# A search through crystals of space group F-43m for a wanted effective electron mass

This part of the report searches 15 crystals of space group F-43m for one with an effective electron mass of 0.671 mₑ, within 0.020 mₑ, and the effective electron mass of each candidate is calculated in turn with PBE in CP2K. All calculations were done on structures that had previously been relaxed with PBEsol.

The minimum direct gap of each candidate is already known from earlier calculations and is listed in the table below.

```
candidate   minimum direct gap (eV)
Mg4SiPbO8                      2.15
GeSn5N8                        0.41
Li5AsO                         0.42
Li5PO                          0.66
Hf5GeN8                        0.84
MgFePbH6                       0.68
Li5SbO                         0.82
ZrSiO4                         4.89
SrLiHfBiO6                     1.75
BaHfTiSnO6                     2.53
ZnIn4CdO8                      1.21
ZnGa4CdO8                      2.10
SnSiO4                         2.91
HfSn5N8                        0.96
CaAlPbBiO6                     0.36
```

Previous results for crystals of space group F-43m reveal a tendency for a larger minimum direct gap to accompany a larger effective electron mass, and the candidates were chosen with this in mind.

I started with SrLiHfBiO6, and its effective electron mass comes out as 0.365 mₑ. This is too low, so the next candidate should have a larger minimum direct gap: SnSiO4, with a minimum direct gap of 2.91 eV, which gives 0.465 mₑ. The value is below the target, so the search moves to a candidate with a larger minimum direct gap. This is ZrSiO4, whose minimum direct gap is 4.89 eV, and it gives 0.664 mₑ. This is close enough to the target of 0.671 mₑ, so this crystal is the one that was sought, found after three runs.